For Fe2Si5 (P4/mmm), we seek the biaxial strain in the (001) plane that brings the density of states near the Fermi level to 0.361 states/eV per atom, allowing a deviation of 0.007 states/eV per atom. The values come from VASP 6.6.1 calculations with PBE. Calculations are available at -3, -1.5, 0, +1.5 and +3 % and at no other settings.

The search opens with a run at 0 %, which gives 0.394 states/eV per atom. Too high as it stands, the result leaves open which direction to take, so a second calculation follows at +3 %. It yields 0.481 states/eV per atom. A linear estimate from the last two results puts the target near -1.1 %. The closest setting that can be used is -1.5 %, where the result is 0.363 states/eV per atom. With this result inside the tolerance, the search stops here, having taken three runs.